This search looks for the biaxial strain in the (0001) plane that brings the volume per atom of MgCd2Te3 (P3m1) to 34.06 Å³. A deviation of up to 0.06 Å³ is accepted. All runs use PBEsol in GPAW. Calculations could be carried out at -1, 0, +1 and +2 % and at no other settings.

At -1 %, the calculation yields 33.29 Å³. The result so far is too low. It is known that stretching a crystal usually gives it more volume. The next run therefore uses 0 %. It gives 33.67 Å³.

Fitting a straight line to the last two runs points to about +1.0 %. We take +1 % as the nearest option. The result is 34.06 Å³. The tolerance is met, and the search stops after three runs.

Each run mentioned so far appears in the table below. Rows follow the order in which the runs were made.

| strain (%) | volume per atom (Å³) |
|---|---|
| -1 | 33.29 |
| 0 | 33.67 |
| 1 | 34.06 |